Which of 12 crystals of three elements reaches a formation energy of -0.93 eV/atom within 0.10 eV/atom? We answer this by calculating each candidate in turn with r2SCAN in the unnamed plane-wave code. The table lists the mean atomic mass of each candidate, which is already known.

<table>
<tr><th>candidate</th><th>structure</th><th>mean atomic mass (u)</th></tr>
<tr><td>Si2Ge3Sn</td><td>Cmc2_1</td><td>65.5</td></tr>
<tr><td>AlGa2As3</td><td>P3m1</td><td>65.2</td></tr>
<tr><td>Zr2CuSb3</td><td>P-4m2</td><td>101.9</td></tr>
<tr><td>GaInAs2</td><td>P3m1</td><td>83.6</td></tr>
<tr><td>Cs2PtC2</td><td>P-3m1</td><td>97.0</td></tr>
<tr><td>NbAl2Pt</td><td>I-4m2</td><td>85.5</td></tr>
<tr><td>Zr2TiN3</td><td>I4/mmm</td><td>45.4</td></tr>
<tr><td>BaTiO3</td><td>R3m</td><td>46.6</td></tr>
<tr><td>TaNbW2</td><td>P4/mmm</td><td>160.4</td></tr>
<tr><td>LiNbO3</td><td>C2/c</td><td>29.6</td></tr>
<tr><td>HfSiC2</td><td>P3m1</td><td>57.6</td></tr>
<tr><td>TiTaN</td><td>P4/nmm</td><td>80.9</td></tr>
</table>

Earlier results for crystals of three elements show that those with a higher mean atomic mass mostly have a higher formation energy. This guides the choice of candidates.

For Zr2TiN3, the first candidate, we obtain a formation energy of -1.89 eV/atom.

Since the value lies below the target, we choose a higher mean atomic mass and calculate TiTaN (80.9 u), which gives -0.90 eV/atom.

This crystal meets -0.93 eV/atom, and the search concludes.